## A target elastic constant C13 among crystals of space group I4/mmm that contain bismuth

This search goes through 8 crystals of space group I4/mmm that contain bismuth one at a time, calculating the elastic constant C13 with PBEsol in VASP, until one reaches 34.13 GPa within 1.00 GPa. From earlier calculations, the candidates have the following formation energies:

```
candidate  formation energy (eV/atom)
Bi2SeO2                         -1.05
Bi2TeO2                         -0.98
Ca4Bi2O                         -1.58
Bi2SO2                          -1.05
La2Bi                           -0.78
Ca2Bi                           -0.80
K5Sr2Bi3                        -0.55
Sr2Bi                           -0.79
```

The choice is guided by earlier results for crystals of space group I4/mmm that contain bismuth: in these, a higher formation energy usually comes with a lower elastic constant C13.

For Bi2TeO2, the first candidate, the elastic constant C13 is 49.78 GPa. That is too high, so next is a crystal with a higher formation energy: La2Bi, at -0.78 eV/atom. It gives 34.66 GPa. So this is the one, and the search is complete after two runs.